## Finding a target density among crystals of four elements

The question was which of 16 crystals of four elements had a density of 10.696 g/cm³, within 0.300 g/cm³. We calculated the density one candidate at a time, with PBEsol in GPAW. The mean atomic mass was already known for every candidate. It is listed below.

```json
[
  {"candidate": "RbNaH2O2", "structure": "Pm", "mean atomic mass (u)": 23.7},
  {"candidate": "Zr2TiPdSi4", "structure": "Pm", "mean atomic mass (u)": 56.1},
  {"candidate": "Ba2NbSnO6", "structure": "I4/m", "mean atomic mass (u)": 58.2},
  {"candidate": "RbNaBeF4", "structure": "P6_3", "mean atomic mass (u)": 27.6},
  {"candidate": "InCuAgRu", "structure": "Pmmm", "mean atomic mass (u)": 96.8},
  {"candidate": "KNa2IrF6", "structure": "Fm-3m", "mean atomic mass (u)": 39.1},
  {"candidate": "Ag6HS2Cl", "structure": "C2", "mean atomic mass (u)": 74.8},
  {"candidate": "BaSrRhO4", "structure": "I4mm", "mean atomic mass (u)": 56.0},
  {"candidate": "WMoSi2Ge2", "structure": "P4mm", "mean atomic mass (u)": 80.2},
  {"candidate": "FeNiPdRh", "structure": "Pmmm", "mean atomic mass (u)": 81.0},
  {"candidate": "MgCd3Se2S2", "structure": "Amm2", "mean atomic mass (u)": 72.9},
  {"candidate": "CaLiGaAs2", "structure": "P3m1", "mean atomic mass (u)": 53.3},
  {"candidate": "La2HgGeO6", "structure": "P4/mmm", "mean atomic mass (u)": 64.7},
  {"candidate": "Cs2GaAgCl6", "structure": "Fm-3m", "mean atomic mass (u)": 65.6},
  {"candidate": "Sc2SiGeO7", "structure": "Cm", "mean atomic mass (u)": 27.5},
  {"candidate": "TaW2CN2", "structure": "P-6m2", "mean atomic mass (u)": 98.1}
]
```

We relied on a trend seen in crystals of four elements. Where the mean atomic mass was higher, the density was mostly higher too. The next candidate was picked on that basis.

First came CaLiGaAs2. Its density was 4.213 g/cm³.

This was too low. We picked TaW2CN2, with a higher mean atomic mass of 98.1 u. The result was 15.801 g/cm³.

We drew a straight line through the last two results. It reached the target at a mean atomic mass of about 78.4 u. The closest remaining candidate was WMoSi2Ge2 (80.2 u). It gave 9.433 g/cm³.

A straight line through the last two results put the target at a mean atomic mass of about 83.8 u. Of the crystals left, FeNiPdRh came nearest, with 81.0 u. It gave 10.545 g/cm³.

The crystal matched the target. We stopped here.